Which of 12 films with (100) faces has an ionisation energy of 5.13 eV, to within 0.08 eV? Calculations with PBE in VASP 6.6.1, one candidate at a time, answer this.

Earlier calculations give the following mean nearest-neighbour distances for the candidates.

```
candidate       crystal structure    film  mean nearest-neighbour distance (Å)
YTaO4(100)                  I-4m2   4.0 Å                                1.969
ZnHg4Te5(100)               I-4m2   7.0 Å                                2.778
AgInTe2(100)              P-42_1m  11.0 Å                                2.749
TaAs(100)                  I4_1md   3.5 Å                                2.540
TiGeO4(100)                  Cmmm  16.2 Å                                1.887
YNbO4(100)                   P2_1  10.4 Å                                1.996
MgSiO3(100)                  C2/m   5.2 Å                                1.781
Cd5Te2S3(100)               I-4m2   6.6 Å                                2.614
Al4GaP5(100)                I-4m2   3.9 Å                                2.301
YClO(100)                  P4/nmm   5.9 Å                                2.347
Cs2PdI2F4(100)               C2/m   8.8 Å                                2.391
In2SbAs(100)               Pmn2_1   4.5 Å                                2.688
```

For films with (100) faces, previous results suggest that the ionisation energy is usually lower when the mean nearest-neighbour distance is larger. This steers the search. The first candidate is YNbO4(100), and its ionisation energy comes out as 6.77 eV. This is above the target, so we move to a crystal with a larger mean nearest-neighbour distance, namely Cd5Te2S3(100) (2.614 Å), which gives 5.18 eV. This is the crystal we were looking for, so the search ends here.